This memo reports a search for the biaxial strain in the (001) plane at which TeH2O4 (P2_12_12_1) has a density of 4.28 g/cm³, to within 0.01 g/cm³. All runs use r2SCAN+D3(BJ) in VASP 6.6.1. Runs are available only at -2.25, -1.5, -0.75 and 0 %.

A first calculation at 0 % returns 4.19 g/cm³. So far the value is too low, and stretching a crystal usually lowers its density. On that basis -1.5 % is next. Outcome: 4.25 g/cm³. On a linear estimate the target lies at about -2.25 %. Running at the nearest available setting, -2.25 %, yields 4.29 g/cm³. Since this is within tolerance, the search ends after three runs.